Goal: among 8 crystals that contain cobalt, find one with a bulk modulus of 187.0 GPa, within 3.0 GPa. Bulk modulus is calculated one candidate at a time with SevenNet-l3i5 in SevenNet.

Earlier calculations supply volume per atom for all candidates, listed below.

| candidate | structure | volume per atom (Å³) |
|---|---|---|
| CoNi2Rh | C2/m | 11.7 |
| LaCo2C2 | I4/mmm | 12.5 |
| Ti3Co8Mo | R3m | 12.2 |
| Co3PdPt2 | P4/mmm | 13.5 |
| CoNi2Ru | Cc | 11.5 |
| CoCu7 | P-6m2 | 11.8 |
| NbCo2NiSi2 | Pmn2_1 | 12.3 |
| MnCoB2 | Amm2 | 7.9 |

Earlier results on crystals that contain cobalt show a trend: where volume per atom is larger, bulk modulus is mostly lower. Candidates are chosen with this in mind.

1. The first crystal calculated is CoNi2Rh, with a bulk modulus of 253.4 GPa.
2. This is too high, so a crystal with a larger volume per atom comes next: Co3PdPt2, whose volume per atom is 13.5 Å³. It gives 177.6 GPa.
3. The result is below target, so LaCo2C2, with a smaller volume per atom of 12.5 Å³, is next. It gives 133.9 GPa.
4. LaCo2C2 moves away from the target despite its volume per atom. The rule of thumb is only rough. Result too low. Next candidate CoCu7, volume per atom 11.8 Å³, smaller than before. Result 185.0 GPa.

This crystal meets the target within tolerance. The search stops here.